### Finding the strain along [001] under uniaxial stress that gives LaAlO3 (I4/mcm) a chosen band gap

Using PBEsol in FLEUR, we look for the strain along [001] under uniaxial stress at which LaAlO3 (I4/mcm) reaches a band gap of 3.32 eV, allowing a deviation of 0.02 eV. The atomic positions and cell shapes had already been relaxed with PBE before the present calculations. We cannot choose the setting freely, because runs are possible only at 0, +1, +2 and +3 %.

At 0 %, the starting point, the result is 3.46 eV. Since the first run, made at the end of the range, gave a value that was too high, every setting that could lower it lies on the same side. We take +1 % next and find 3.33 eV. The result therefore meets the target of 3.32 eV within the tolerance, and we end the search.